**Worked exercise: searching crystals of space group P-3m1 that contain oxygen for a given elastic constant C44**

Problem: among 8 crystals of space group P-3m1 that contain oxygen, find one with an elastic constant C44 within 3.00 GPa of 66.25 GPa. Method: PBE, in the unnamed code, calculating one candidate after another. For each candidate, the formation energy is available from earlier calculations, as listed here.

```
candidate   formation energy (eV/atom)
ScAlCu2O4                      -2.1394
Zn2NiO3                        -1.0294
ZrTi2Pb3O9                     -2.3297
GaInCu2O4                      -1.1601
Ba3ZrNb2O9                     -2.9803
Ba3ZrRu2O9                     -2.2853
ScInCu2O4                      -1.7360
ScGaCu2O4                      -1.8113
```

For crystals of space group P-3m1 that contain oxygen, earlier results suggest that the elastic constant C44 tends to be lower when the formation energy is higher. We let this guide the search.

Our first choice is Zn2NiO3, which gives 58.69 GPa. This is too low, so we turn to a crystal with a lower formation energy: GaInCu2O4, with -1.1601 eV/atom. It gives 23.70 GPa. For GaInCu2O4 the result moved the wrong way. The formation energy is a useful guide but not a complete one, so we continue. Since the value is too low, we look for a lower formation energy. ScGaCu2O4, at -1.8113 eV/atom, gives 25.34 GPa. The value falls short, which points to a crystal with a lower formation energy. For ZrTi2Pb3O9 (formation energy -2.3297 eV/atom) the calculation yields 68.06 GPa. Since this crystal meets the target, the search is finished after four runs.